This search looked for a crystal among 9 crystals that contain barium whose mean nearest-neighbour distance came to 2.094 Å within 0.020 Å, calculating each candidate in turn with LDA in the unnamed code.

Each candidate was listed with its mean atomic mass, which was known beforehand.

```
candidate,structure,mean atomic mass (u)
BaZr2PbO6,Pmm2,62
Ba2Se3S,Pc,91
BaSrTi2O6,P4/mmm,42
Ba2HfTiO6,P4/mmm,60
BaNbO3,cubic perovskite,56
Ba2SrCo3O6,C2,53
BaTiS3,P6_3/mmc,56
BaSeS,Cc,83
Ba2Ge2Te3Se3,Cm,104
```

The choice of candidates followed earlier results for crystals that contain barium, in which a higher mean atomic mass mostly came with a larger mean nearest-neighbour distance.

1. The search started with BaTiS3, for which the result was 2.569 Å.
2. A result that high called for a lower mean atomic mass. The next candidate, BaSrTi2O6, with a mean atomic mass of 42 u, gave 2.097 Å.

This crystal met the tolerance, and the search stopped after two runs.